Which biaxial strain in the (11-20) plane gives In3BiO6 (R3) a minimum direct gap of 2.319 eV, within 0.004 eV? To find out, we calculate the minimum direct gap with PBEsol in VASP 6.6.1 at several settings. The choice is restricted to -2, -1, 0, +1 and +2 %, since these are the only settings at which a run can be made.

The search opens with a run at 0 %, which gives 2.287 eV. Too low, then. One point says nothing about direction, so we add a run at -2 % and obtain 2.233 eV. A straight line through the last two runs reaches the target at about +1.2 %. The nearest setting available is +1 %, which gives 2.307 eV. We moved in the right direction, but too little. The next run, further on at +2 %, gives 2.322 eV. The search is finished, since this value is close enough to 2.319 eV. It took four runs.